We look for the thickness of a film with (11-20) faces that gives ZnCdTe2 (P3m1) a band gap of 1.890 eV, within 0.040 eV, using PBE calculations in the unnamed code. The available runs cover 4.5, 6.8, 9 and 11.3 Å and nothing in between.

The search opens at 9 Å, where the result is 1.729 eV. This falls short of the target, but with only one result the direction is unclear. A second run at 4.5 Å gives 2.387 eV.

Since the target falls between the values at 4.5 Å and 9 Å, we try 6.8 Å, which sits between them, and get 1.908 eV. This result falls inside the tolerance, and the search stops here.